The task is to find the pressure at which Mg2SiSnN4 (I-4) has a volume per atom of 11.904 Å³, to within 0.030 Å³. The calculations use PET-OMat-S+D3(BJ) in UPET. The choice of settings is limited to 0, 2, 4 and 8 GPa.

At 0 GPa, the first calculation yields 12.206 Å³. So far the result is too high. We know that pressure lowers the volume per atom. This points to 2 GPa as the next setting, which gives 12.048 Å³. A straight line through the last two points hits the target at about 3.8 GPa. At 4 GPa, the closest available, we obtain 11.899 Å³. The target is reached at 4 GPa, with 11.899 Å³. This took three runs.